Which biaxial strain in the (0001) plane brings the in-plane stress of SiC5 (P3m1) to 8.378 GPa within 1.000 GPa? r2SCAN runs in GPAW 26.7.0 decide it. Choice of setting is restricted to -1.5, -0.75, +0.75 and +1.5 %.

The first setting, -0.75 %, gives -6.271 GPa.

The result so far is too low, and more stretching needs more tensile stress. +0.75 % is therefore next and gives 5.859 GPa.

Moving further the same way, to +1.5 %: 11.336 GPa.

No match. The target of 8.378 GPa sits between the results for the adjacent settings +0.75 % and +1.5 %, both outside tolerance. +0.75 % is closest with 5.859 GPa. A straight line between the two results meets the target at roughly +1.09 %.

The runs described above are listed below in the order they were made.

```
strain (%)  in-plane stress (GPa)
-0.75                      -6.271
0.75                        5.859
1.5                        11.336
```